The target for Ru (hcp) is a mean nearest-neighbour distance of 2.679 Å, within 0.003 Å. The setting to find is the strain along [0001] under uniaxial stress, and optB88-vdW calculations in VASP 6.6.1 are used for it. Keep in mind that runs are restricted to -2, -1, 0, +1 and +2 %.

We start at 0 % and get 2.662 Å.

The value so far is too low. Since stretching a crystal usually moves its atoms apart, the next setting to try is +2 %. It gives 2.693 Å.

The last two runs, joined by a straight line, point to about +1.1 %. So the next run is at +1 %, the nearest setting available, and it gives 2.677 Å.

Good enough. The search is finished.